W4SeS7 (P3m1): solving for the biaxial strain in the (0001) plane that yields a given minimum direct gap

At what biaxial strain in the (0001) plane does W4SeS7 (P3m1) reach a minimum direct gap of 1.358 eV, to within 0.020 eV? To find out, we run PBE calculations in ABINIT 10.8.3 at several settings. Structure relaxation was done in an earlier step, using PBE+D3(BJ). Calculations are possible at 0, +0.8, +1.6 and +2.4 %, and at no other settings.

We start at +0.8 % and get 1.243 eV. Since the result falls short and a single run shows no direction, we check +2.4 % as well. There the value is 1.032 eV.

From the last two runs, a linear estimate lands at about -0.07 %. The closest setting we have is 0 %. There the value is 1.361 eV. This is within the tolerance of the target, so the search stops here.